Minimum direct gap across crystals of space group P2_1/c: a targeted search

The question is which of 12 crystals of space group P2_1/c reaches a minimum direct gap of 3.07 eV to within 0.10 eV. Candidates are calculated one after another with PBE+D3(BJ) in GPAW 26.7.0. For each candidate the mean atomic mass is known in advance. The table gives these values.

| candidate | mean atomic mass (u) |
|---|---|
| SiS2 | 31 |
| PCl5 | 35 |
| SbTeI | 125 |
| LiAuI4 | 119 |
| BiTeI | 154 |
| NaNbCl6 | 41 |
| InH3O3 | 24 |
| CuTe2Cl | 89 |
| AsCl5 | 42 |
| VOF3 | 25 |
| CuTe2Br | 100 |
| CuTe2I | 111 |

The choice is guided by earlier results for crystals of space group P2_1/c: in most of them, a higher mean atomic mass is accompanied by a smaller minimum direct gap.

Candidate 1: AsCl5. Result: 1.43 eV. This is too low, so a crystal with a lower mean atomic mass is taken next: InH3O3, with 24 u. It gives 3.11 eV. This crystal is therefore the one sought, and no further candidates are examined.